**Adjusting share of Se replaced by S to set the lattice parameter c of Zn2TeSe (P3m1)**

This search determines the share of Se replaced by S that brings the lattice parameter c of Zn2TeSe (P3m1) to 6.800 Å, within 0.008 Å. Calculations use PBEsol and are performed in VASP 6.6.1. Runs are available only at the following settings: 0, 33.3, 66.7 and 100 %.

Run 1, at 33.3 %: 6.744 Å. Result too low. To establish the direction, the next run is at 100 %: 6.645 Å. The opposite direction is required. At 0 %, the value is 6.796 Å. This is within the tolerance, and the search ends.

Summary of all runs, in the order carried out:

```
share replaced (%)  c (Å)
33.3                6.744
100                 6.645
0                   6.796
```